Calculations with VASP at the PBE level are used to find the biaxial strain in the (001) plane at which Ba2TiTaO6 (P4/mmm) has a volume per atom of 13.441 Å³ ± 0.020 Å³. The permitted settings are -2.25, -1.5, -0.75 and 0 %. No other values can be requested.

A first calculation at 0 % gives 13.573 Å³. The current value is too high. Since stretching a crystal usually gives it more volume, the next setting is -0.75 %, which gives 13.438 Å³. That lies within the tolerance, so no further runs are made. Interpolation between runs places exactly 13.441 Å³ at about -0.733 %.